The target is a minimum direct gap of 2.829 eV for GaP (zinc blende), within 0.020 eV. The setting to vary is the strain along [001] under uniaxial stress. Each run uses HSE12s in VASP 6.6.1. The crystal structures were relaxed beforehand with a different method, r2SCAN. We can run the calculation at 0, +1.5, +3 and +4.5 % only.

At 0 %, the first run gives 2.925 eV. The first run sat at an end of the range. Its value was too high. So only the settings on one side are left. We try +1.5 % next and get 2.825 eV. This meets the target 2.829 eV. No further runs are needed.